At which biaxial strain in the (0001) plane does the volume per atom of AlIn3As4 (R3m) reach 26.4 Å³? We allow a tolerance of 0.1 Å³ and find the answer with PBE+D3(BJ) calculations in CP2K 2026.2. To answer this, we work with a short list of settings: -2.4, -1.6, -0.8 and 0 %. No other settings can be used for the runs.

The first run, at 0 %, gives 27.3 Å³. The value so far is too high. We know that stretching a crystal usually gives it more volume, so the next setting should lie on the side this points to. We try −0.8 %, which gives 27.0 Å³. If we draw a straight line through the last two results, it meets the target at roughly −2.40 %. We take the closest available setting, −2.4 %, and get 26.4 Å³. This is close enough to the target of 26.4 Å³, so the search ends after three runs.